Search over strain along [100] under uniaxial stress for the target density of TaNbO5 (Pmc2_1)

For TaNbO5 (Pmc2_1), we vary the strain along [100] under uniaxial stress and calculate the density with SevenNet-0 in SevenNet until it meets 6.56 g/cm³, within 0.01 g/cm³. We can run calculations only at -4.5, -3, -1.5 and 0 %.

We start at 0 % and obtain 6.52 g/cm³. The current result is too low, and stretching a crystal usually lowers its density. The next run therefore uses -1.5 % and yields 6.56 g/cm³. The target of 6.56 g/cm³ is met within the tolerance, so no further run is needed.